**Shear modulus as a selection criterion for crystals of space group P3m1 that contain carbon**

The 13 crystals of space group P3m1 that contain carbon considered here are calculated one at a time with PET-OMat-S in UPET, until one gives a shear modulus of 133.2 GPa within 6.0 GPa. The table below lists the formation energy for each candidate, taken from earlier calculations.

```
candidate,formation energy (eV/atom)
Si3Ge2PbC2,0.596
Si7SnC8,-0.053
In2CS,0.251
Ta2Mo3CN4,-0.637
Si3GeSn2C4,0.463
Ta2Nb3MoC6,-0.456
V3WSi2C2,-0.433
HfSi4GeC6,-0.049
AlWCN,-0.255
TaVCN,-0.726
Si4GeSnC4,0.277
Ge5Sn2C,0.459
Zr3HfAl2C2,-0.712
```

The choice is guided by earlier results for crystals of space group P3m1 that contain carbon, in which a higher formation energy is mostly accompanied by a lower shear modulus.

The search begins with In2CS, which gives 33.3 GPa. The value lies below the target, so Ta2Mo3CN4, whose formation energy of −0.637 eV/atom is lower, is calculated next, giving 185.6 GPa. Linear estimation from the last two results points to a formation energy near −0.331 eV/atom. AlWCN, whose formation energy is −0.255 eV/atom, is the closest left, and it gives 58.7 GPa. A straight line through the last two results puts the target at a formation energy of about −0.479 eV/atom. Of the candidates left, Ta2Nb3MoC6 comes nearest (−0.456 eV/atom), and it gives 165.2 GPa. Drawing a straight line through the two latest results gives a formation energy of roughly −0.396 eV/atom. V3WSi2C2, with −0.433 eV/atom, is nearest among those remaining and returns 118.2 GPa. The search ended without a match. On the results so far and the rule that guided the search, the wanted crystal should have a formation energy between −0.456 eV/atom and −0.433 eV/atom, but none of the untried candidates falls within that range. The closest result was that of V3WSi2C2, at 118.2 GPa.